Finding the pressure that gives NbCoCu (Imma) the wanted lattice parameter c

I want to find the pressure at which NbCoCu (Imma) has a lattice parameter c of 6.653 Å, to within 0.005 Å. The runs use PBEsol in the unnamed code. The calculations can be set up at 0, 3, 6 and 12 GPa, and at no other settings.

At 0 GPa the result is 6.755 Å. So far the result is too high. It is known that pressure usually shortens the lattice parameters. That points to 3 GPa as the next setting, and it gives 6.728 Å.

A straight line through the last two runs reaches the target at about 11.3 GPa. The nearest available setting is 12 GPa, which gives 6.651 Å. The result is within the tolerance, so no further runs are needed. The search took three runs in total.